A crystal with the wanted electron affinity among films with (11-20) faces

To find an electron affinity of 4.536 eV within 0.070 eV among 8 films with (11-20) faces, we calculated the candidates one at a time with r2SCAN in the unnamed code. For the structures, we relied on a prior relaxation with LDA. From earlier calculations, the candidates have the following values of band gap:

| candidate | crystal structure | film | band gap (eV) |
|---|---|---|---|
| Zr2SN2(11-20) | P6_3/mmc | 3.6 Å | 1.32 |
| In2S3(11-20) | R-3 | 9.7 Å | 1.65 |
| SiGe3(11-20) | R3m | 5.9 Å, H-capped | 1.74 |
| MgSnTeS(11-20) | R3m | 18.3 Å | 0.64 |
| MgSiO3(11-20) | R-3 | 4.7 Å | 4.63 |
| In4As3N(11-20) | R3m | 10.2 Å | 0.55 |
| Ga2AsP(11-20) | R3m | 3.9 Å | 1.94 |
| MgSnN2(11-20) | R3m | 5.1 Å | 0.35 |

Earlier results for films with (11-20) faces show that those with a larger band gap mostly have a smaller electron affinity. This helps decide which candidate to try next. The first candidate is SiGe3(11-20), with an electron affinity of 3.038 eV. Too low. We move to a smaller band gap and try In4As3N(11-20) (0.55 eV), which gives 4.554 eV. This is the crystal the search was after, found after two runs.